We sought the biaxial strain in the (100) plane at which the volume per atom of Mg5HgTe2Se3S (Cm) reaches 27.547 Å³, within 0.050 Å³, using PBEsol calculations in VASP 6.6.1. Only the settings -2.4, -1.2, 0, +1.2 and +2.4 % are accessible in the present set of runs.

We started at 0 %, which gives 28.085 Å³.

At this stage the result was too high. It is known that stretching a crystal usually gives it more volume, so -1.2 % was chosen next, giving 27.804 Å³.

From a straight line through the two most recent points, the target lies at roughly -2.3 %. At -2.4 %, the closest setting available, we obtain 27.515 Å³.

Since this result is within the tolerance, no further runs were needed. In total, the search took three runs.